# Which of the crystals that contain yttrium has the desired Debye temperature?

One at a time, 13 crystals that contain yttrium are examined with MACE-MPA-0 in MACE to find a crystal whose Debye temperature comes to 568.9 K, within 10.0 K. The table below gives the known mean atomic mass of every candidate.

| candidate | structure | mean atomic mass (u) |
|---|---|---|
| LaYTi2O6 | P4/mmm | 42.0 |
| YScIn2N4 | C2/m | 52.4 |
| Y4InN5 | R-3m | 54.0 |
| YScGa2O6 | P2_1/c | 36.9 |
| YB6 | Pm-3m | 22.0 |
| LiY3Se2S3 | P-62m | 58.6 |
| YTaO4 | P2_1 | 55.6 |
| Y2Se2S | P-6m2 | 73.6 |
| Lu3YZr4Hf8 | P-6m2 | 150.4 |
| YGaO3 | Pnma | 41.3 |
| YNbO4 | P2_1/c | 41.0 |
| YN | rock salt | 51.5 |
| Y4AlN5 | C2/m | 45.3 |

Earlier results for crystals that contain yttrium show that those with a higher mean atomic mass mostly have a lower Debye temperature, and this guides the choice among the candidates.

The search starts with YTaO4, which gives 459.7 K.

Since the value is too low, the next candidate should have a lower mean atomic mass. YScGa2O6, with 36.9 u, gives 498.4 K.

The last result lies below the target, which points to a crystal with a lower mean atomic mass. YB6, at 22.0 u, produces 577.8 K.

This is the crystal the search was meant to find, and it took three runs to reach it.